# Which of the crystals that contain beryllium has the wanted formation energy

We look for a formation energy of −0.2682 eV/atom, within 0.0200 eV/atom, among 9 crystals that contain beryllium. The candidates are calculated one after the other with MACE-MPA-0, run in MACE.

Earlier calculations provide a useful starting point. The table lists the mean nearest-neighbour distance of every candidate.

\begin{tabular}{lrr}
\hline
candidate & structure & mean nearest-neighbour distance (Å) \\
\hline
Be2HgS3 & P6\_3mc & 2.167 \\
Zn3BeO4 & Cm & 1.828 \\
BeTe & wurtzite & 2.473 \\
CaBe2Ge2 & P4/nmm & 2.494 \\
ZnBe3TeSe2S & Cm & 2.262 \\
MgBe3Te2S2 & R3m & 2.331 \\
BeCN2 & I-42d & 1.544 \\
Be4TeSe7 & F-43m & 2.269 \\
Be3CuS4 & P-43m & 2.144 \\
\hline
\end{tabular}

For crystals that contain beryllium, earlier results suggest a pattern. Where the mean nearest-neighbour distance is larger, the formation energy is mostly higher as well. We let this guide the search.

The first candidate is Zn3BeO4, which gives −1.8077 eV/atom. Too low. To bring the value up, we move to a larger mean nearest-neighbour distance. The next candidate is CaBe2Ge2 with 2.494 Å, and it gives −0.2699 eV/atom. That value is near enough to the target, and we stop here with this crystal.